Can one of 10 crystals that contain carbon reach a minimum direct gap of 1.322 eV? A match within 0.100 eV counts. We test candidates one after another with PBEsol, run in VASP 6.6.1. Earlier calculations give the mean nearest-neighbour distance of each candidate. The table lists them.

```
candidate          mean nearest-neighbour distance (Å)
Hf2Si3C5 (P3m1)                                   1.95
MgC2 (I4/mmm)                                     1.57
Li2CO3 (P6_3/mcm)                                 1.57
Si3Ge2C3 (Fmm2)                                   1.99
MgC2 (C2/c)                                       1.60
SnCO4 (R-3m)                                      1.51
Al2TeC (I-42d)                                    2.17
Si5PbC6 (Cm)                                      1.90
Si3GeC4 (Amm2)                                    1.89
GeCO4 (I-4)                                       1.46
```

For crystals that contain carbon, earlier results point one way. When the mean nearest-neighbour distance is larger, the minimum direct gap is mostly smaller. That helps decide which candidate to try. First up is Al2TeC, with a minimum direct gap of 0.607 eV. The result is below the target. We turn to a crystal with a smaller mean nearest-neighbour distance: Si3Ge2C3, at 1.99 Å. Its result is 0.478 eV. Against expectation, Si3Ge2C3 moved the value away from the target. The mean nearest-neighbour distance is only part of the story. We keep looking. To bring the value up, we need a smaller mean nearest-neighbour distance. Si3GeC4 has 1.89 Å and gives 1.383 eV. That matches the target of 1.322 eV. The search ends here, after three runs.